Setting the pressure to obtain a given lattice parameter a for LiNbO3 (R-3c)

The aim is to find the pressure that brings the lattice parameter a of LiNbO3 (R-3c) to 5.1820 Å within 0.0070 Å. We calculate this with SevenNet-0+D3(BJ) in SevenNet. We compute this quantity only at 0, 4, 8 and 16 GPa.

A first calculation at 0 GPa gives 5.2291 Å. With the current value too high, we turn to 4 GPa, because pressure usually shortens the lattice parameters. This run yields 5.1863 Å. This result lies within the tolerance, and the search ends.